A search for a wanted maximum zone-centre phonon frequency without LO shift among crystals of four elements

Which of 10 crystals of four elements has a maximum zone-centre phonon frequency without LO shift of 342.11 cm⁻¹, within 20.00 cm⁻¹? Calculations in VASP with PBE answer this, one candidate after another. Earlier calculations give the mean nearest-neighbour distance of each candidate. The table lists them.

| candidate | structure | mean nearest-neighbour distance (Å) |
|---|---|---|
| KV2SbO8 | R-3 | 1.85 |
| Al2GaInP4 | P-4m2 | 2.41 |
| Ba2SrPbO | P4/mmm | 2.93 |
| AlGa2InO6 | P-3m1 | 1.98 |
| Al2GaIn2As5 | R3m | 2.53 |
| CsNaICl | R3m | 3.25 |
| SrHgPCl | Pmm2 | 2.75 |
| Sr2HfPbO6 | Fm-3m | 2.25 |
| ZnHgSeS | Pmm2 | 2.47 |
| Na2CrInO4 | C2/m | 2.16 |

Earlier results for crystals of four elements show a pattern. Those with a larger mean nearest-neighbour distance mostly have a lower maximum zone-centre phonon frequency without LO shift. This guides our choice among them.

The search begins with Al2GaInP4, which gives 442.74 cm⁻¹. The result is too high. The search moves to a larger mean nearest-neighbour distance. The next candidate is Al2GaIn2As5, at 2.53 Å. It yields 355.45 cm⁻¹. This value is close enough to 342.11 cm⁻¹. The search is complete after two runs.